## A survey of crystals of four elements in search of a wanted shear modulus

The task is to pick, from 12 crystals of four elements, a crystal with a shear modulus of 36.6 GPa within 0.7 GPa. We calculate the shear modulus with Stillinger-Weber in LAMMPS, one candidate at a time. We begin from the volume per atom of each candidate, known from earlier calculations and shown in the table below.

```
candidate    structure  volume per atom (Å³)
Zn2CdHgTe4       P-42m                30.987
Zn2CdSe2S           Cm                23.360
Zn4CdTe2Se3        R3m                25.834
Cd6TeSeS4         C222                26.711
Zn2Hg2Te3S          Pm                28.266
Zn6CdHgSe8          Cm                23.967
Hg4TeSeS2           Cm                27.763
Zn2CdHg3Te6         P1                31.871
Zn2CdTe2S           Cm                26.939
Zn3Cd3Se2S4       P3m1                23.170
Zn8Te4Se3S       I-4m2                25.273
Zn5Cd5Se8S2         Cm                24.522
```

Earlier results for crystals of four elements show that those with a larger volume per atom mostly have a lower shear modulus. This guides the choice of the next candidate.

The search opens with Zn5Cd5Se8S2, whose shear modulus is 32.1 GPa.

Being below the target, this points to a smaller volume per atom, so we try Zn3Cd3Se2S4 at 23.170 Å³. It yields 37.0 GPa.

This is the crystal that was sought, so the search ends here.